## Finding the biaxial strain in the (0001) plane at which GaAlN2 (P3m1) has a desired minimum direct gap

To establish the biaxial strain in the (0001) plane at which the minimum direct gap of GaAlN2 (P3m1) equaled 4.24 eV to within 0.01 eV, a series of HSE06@PBE calculations was run in GPAW. All calculations used structures previously relaxed with PBEsol. Only the settings -1, -0.5, 0, +0.5 and +1 % were available for the calculations.

The search began at 0 %, which gave 4.20 eV.

The value so far was too low, so a second calculation was performed at -0.5 % to determine the direction. This gave 4.23 eV. This value fell within the tolerance, so the search was concluded after two runs.